Task: find the shear strain between [0001] and [1-100] at which the band gap of SiC (P6_3mc) reaches 2.54 eV, within 0.01 eV. Calculations use r2SCAN in the unnamed plane-wave code. Runs can only be made at the following settings: 0, +1.5, +3 and +4.5 %.

Starting at 0 %, the result is 2.60 eV.

Setting +1.5 % was chosen next. The first run, at the end of the available range, had given a value above the target, which leaves only settings on one side. The run with +1.5 % gives 2.54 eV.

That meets the target of 2.54 eV within the set tolerance, so no further runs are needed.